A target estimated Vickers hardness among crystals of space group Pmm2

The goal is to find, among 9 crystals of space group Pmm2, a crystal with an estimated Vickers hardness of 6.15 GPa. A deviation of 0.10 GPa is accepted. The estimated Vickers hardness of each candidate is computed separately with MACE-MPA-0 in MACE. The candidates and their volumes per atom, known from earlier calculations, are shown in the table below.

| candidate | volume per atom (Å³) |
|---|---|
| Al2GaInSb4 | 31.28 |
| Al3BSb2As2 | 23.68 |
| In3As2P | 28.59 |
| Al3B3AsP5 | 16.19 |
| AlGaIn2Sb4 | 32.84 |
| Al2GaBSb4 | 26.75 |
| Al3InSbAs2P | 25.46 |
| Si3GeSnC3 | 14.15 |
| GaIn3As3N | 24.11 |

The choice of candidates follows a trend seen in earlier results for crystals of space group Pmm2. In these, a larger volume per atom usually comes with a lower estimated Vickers hardness.

Candidate one is Al3InSbAs2P. Its calculated estimated Vickers hardness is 4.44 GPa.

The value is below the target. The next candidate needs a smaller volume per atom. Al3BSb2As2 has 23.68 Å³ and gives 3.99 GPa.

Al3BSb2As2 does not follow the rule of thumb. Its result lies further from the target, so other factors besides volume per atom matter. Since the value lies below the target, Al3B3AsP5 follows, with its smaller volume per atom of 16.19 Å³. It yields 6.16 GPa.

This crystal fulfils the target of 6.15 GPa. The search is complete.